The question is which of 9 crystals of space group P3m1 has a volume per atom of 23.5 Å³, within 0.4 Å³. Candidates were calculated one after another with PET-MAD-S 1.6+D3(BJ) using UPET. The mean atomic mass of each candidate is already known and is listed below.

```json
[
  {"candidate": "TiSnS4", "mean atomic mass (u)": 49.1},
  {"candidate": "AsTeI", "mean atomic mass (u)": 109.8},
  {"candidate": "In6SbAs5", "mean atomic mass (u)": 98.8},
  {"candidate": "WMoTe2S2", "mean atomic mass (u)": 99.9},
  {"candidate": "In4Te2SeS", "mean atomic mass (u)": 103.2},
  {"candidate": "Al2SbP", "mean atomic mass (u)": 51.7},
  {"candidate": "Al2SeS", "mean atomic mass (u)": 41.2},
  {"candidate": "MgPbSe2", "mean atomic mass (u)": 97.4},
  {"candidate": "Sn2SeS3", "mean atomic mass (u)": 68.8}
]
```

In the search, use was made of the tendency, seen in earlier results for crystals of space group P3m1, of a higher mean atomic mass to go mostly with a larger volume per atom. The first candidate is In4Te2SeS, whose volume per atom was calculated as 31.4 Å³. This result is too high, so a candidate with a lower mean atomic mass was taken next: Al2SbP, with a mean atomic mass of 51.7 u. It gave 24.5 Å³. A straight line through the last two results indicates a mean atomic mass near 44.2 u. Among those left, Al2SeS (41.2 u) is nearest and gave 23.3 Å³. This crystal is thus the one that was looked for, and no further candidates were calculated.